Which of 13 films that contain oxygen has an electron affinity of 6.7 eV, within 0.1 eV? The electron affinity is calculated with SCAN in VASP 6.6.1, one candidate at a time. Before these calculations, each structure was relaxed with PBEsol.

Earlier calculations give the band gap of each candidate:

| candidate | crystal structure | film | band gap (eV) |
|---|---|---|---|
| ZnBeO2(110) | I-42d | 9.0 Å | 3.237 |
| HfTiO4(110) | I4_1md | 7.1 Å | 2.896 |
| MnWO4(001) | P2/c | 10.0 Å | 1.460 |
| HfO2(010) | P2_1/c | 5.2 Å | 2.360 |
| BeO(11-20) | wurtzite | 10.8 Å | 6.818 |
| SnO2(110) | rutile | 16.8 Å | 1.036 |
| Bi2SO2(100) | I4/mmm | 3.8 Å | 1.831 |
| Ta2O5(010) | Cmmm | 13.0 Å | 1.262 |
| Al2O3(100) | C2/m | 11.5 Å | 5.148 |
| GeO2(001) | Pbcn | 9.6 Å | 2.881 |
| PbSO3(010) | P2_1/m | 10.6 Å | 3.402 |
| Na2ZnGeO4(110) | C222_1 | 10.9 Å | 3.178 |
| YNbO4(001) | P2/c | 7.9 Å | 3.972 |

In earlier results for films that contain oxygen, band gap and electron affinity mostly move in opposite directions. A candidate with a larger band gap is therefore expected to have a smaller electron affinity.

Starting with HfTiO4(110) gives 5.1 eV.

The last result is too low. A smaller band gap points to Ta2O5(010) (1.262 eV), which gives 4.6 eV.

The result for Ta2O5(010) moved away from the target, against the rule of thumb. So the band gap is not all that counts. The search continues. Since the value is too low, SnO2(110) is tried next for its smaller band gap of 1.036 eV. It gives 6.7 eV.

A match. Search finished after three runs.